In this section, 11 crystals of three elements were searched for one with a band gap of 0.538 eV to within 0.100 eV. The runs were made one after another with revPBE+D3 in SIESTA.

For each candidate, the volume per atom was available from previous calculations, as the table shows.

```
candidate         structure  volume per atom (Å³)
HgCdSe2                 R3m                 29.35
AlGaO3                  R3c                  9.29
Zn3CdTe4                 Pm                 30.63
CdHgS2                  R3m                 25.49
Al2InBi3               P3m1                 34.81
CsCdF3     cubic perovskite                 19.50
AlInO3                   Cm                 11.33
Ga2TeSe                 R3m                 28.65
MgZnO2               Pmn2_1                 12.41
Sr2CaO3               P-3m1                 16.17
CdSnO2               P4/nmm                 16.22
```

Among crystals of three elements, a larger volume per atom had mostly gone with a smaller band gap in earlier results. The choice of candidates followed this trend.

Starting with AlGaO3, the calculation gave 3.684 eV. The value lay above the target. The next candidate therefore had a larger volume per atom: HgCdSe2, with 29.35 Å³, which gave 0.000 eV. A straight line through the last two results put the target at a volume per atom of about 26.42 Å³. Of the candidates left, CdHgS2 came nearest, at 25.49 Å³, and it gave 0.513 eV. This crystal matched the target, and the search was complete after three runs.